### Screening films that contain niobium by density of states near the Fermi level

The question is which of 10 films that contain niobium comes within 0.03 states/eV per atom of a density of states near the Fermi level of 0.98 states/eV per atom. Calculations with PBEsol in the unnamed plane-wave code check one candidate at a time.

Each candidate already has a calculated mean nearest-neighbour distance. The values are these:

| candidate | crystal structure | film | mean nearest-neighbour distance (Å) |
|---|---|---|---|
| Ta2Nb3Rh5(101) | – | 11 Å, Ta at the surface | 2.65 |
| Ta2Nb3VC3(11-20) | – | 9 Å, V at the surface | 2.09 |
| NbNiSi(110) | half-Heusler | 9.9 Å | 2.37 |
| Nb8Au(101) | I4/mmm | 9.5 Å | 2.70 |
| Ti5NbN6(100) | C2/m | 13.5 Å | 2.06 |
| TiNbAl2Ru4(10-10) | R-3m | 3.7 Å | 2.45 |
| HfTi2NbN4(010) | C2/m | 6.1 Å | 2.02 |
| NbAlMo(11-20) | P3m1 | 4.5 Å | 2.52 |
| Nb2Mo3(110) | C2/m | 12.7 Å | 2.66 |
| Nb5V2(100) | C2/m | 9.3 Å | 2.54 |

Earlier results for films that contain niobium show a trend: the mean nearest-neighbour distances and densities of states near the Fermi level mostly rise together. This trend steers the choice of the next candidate.

The candidate Ta2Nb3VC3(11-20) goes first and gives 0.61 states/eV per atom. Since the value is too low, we choose TiNbAl2Ru4(10-10), whose mean nearest-neighbour distance is larger at 2.45 Å. Its result is 0.97 states/eV per atom. That is within the tolerance, so this crystal is the one sought. The search stops here.